This section searches for the biaxial strain in the (0001) plane at which ReMoTe2S2 (P3m1) has a strain normal to the plane of 0.6 %, within 0.1 %. The runs use PBE+D3(BJ) in VASP 6.6.1. No values are stored for settings other than -2, -1, +1 and +2 %.

The search opens with a run at -2 %, which gives 1.4 %.

The value so far is too high. Since a crystal that is stretched in a plane usually gets thinner across it, the next run uses -1 %, which gives 0.6 %. With the target of 0.6 % met within the tolerance, the search ends.